The task is to find the pressure that gives AuCl3 (P2_1/c) a volume per atom of 23.4 Å³, to within 0.3 Å³. The volume per atom is calculated with r2SCAN+D3(BJ) in VASP 6.6.1. The available runs are limited to 0, 2, 4 and 8 GPa.

At 0 GPa, the calculation yields 25.9 Å³. The current value is too high. Since pressure lowers the volume per atom, the setting should move accordingly. The next run uses 2 GPa. Its value is 23.3 Å³. This value is close enough to the target of 23.4 Å³. No further run is needed.